The aim here is to find the share of Sn replaced by Ge that gives SnTe (rock salt) a density of 6.509 g/cm³ within 0.005 g/cm³. All calculations were done with PBEsol in VASP 6.6.1. Only 0, 25, 50, 75 and 100 % can be used as settings.

Starting at 0 %, I obtain 6.570 g/cm³. First run: an extreme setting, and the value is too high. There is nothing further out in that direction, so the search moves the other way. 50 % gives 6.508 g/cm³. The value is within the tolerance, so the search was complete after two runs.